**Which of the crystals of two elements has the minimum direct gap we are after?**

We are looking for a crystal with a minimum direct gap of 8.91 eV, within 0.20 eV, among 17 crystals of two elements. The minimum direct gap of each candidate is calculated with mBJ in VASP 6.6.1, one by one. For the geometry, an earlier relaxation with PBE was used.

The mean atomic mass of every candidate is already known:

```
candidate    structure  mean atomic mass (u)
SrTe         rock salt                 107.6
Al2O3              R3m                  20.4
SiGe7             Pmm2                  67.1
Cs2Se         P6_3/mmc                 114.9
InP        zinc blende                  72.9
HgS           wurtzite                 116.3
TiO2            P3_121                  26.6
SnO2            rutile                  50.2
Lu2O3             C2/m                  79.6
Si3Sn             Fmm2                  50.7
GeO2                Cc                  34.9
SiO2                Cc                  20.0
Ga2O3             C2/m                  37.5
SiC               P3m1                  20.0
Si2Ge               Cm                  42.9
MgS           wurtzite                  28.2
Ga2O3             R-3c                  37.5
```

Earlier results for crystals of two elements offer a useful guide: those with a higher mean atomic mass mostly have a smaller minimum direct gap.

1. We start with HgS, which comes out at 0.67 eV.
2. The value lies below the target. A crystal with a lower mean atomic mass should help, so SiO2 (20.0 u) is next, giving 8.78 eV.

With 8.78 eV, SiO2 is within range of 8.91 eV, and the search ends after two runs.